Strain normal to the plane of Hf2SiGeO8 (I-4) as a function of biaxial strain in the (100) plane

For Hf2SiGeO8 (I-4), which biaxial strain in the (100) plane gives a strain normal to the plane of -1.70 %, within 0.20 %? Each run is a PBE calculation in VASP. Runs can be made only at -2, -1, +1 and +2 %. Settings in between cannot be run.

Start at -2 %. Result: 1.59 %. Because a crystal that is stretched in a plane usually gets thinner across it and the current value is too high, the next setting to try is +1 %. This yields -0.83 %.

The last two runs define a straight line. It hits the target near +2.1 %. The run at +2 %, the nearest setting, gives -1.61 %. The target was -1.70 %. This result is within the tolerance, so the search ends.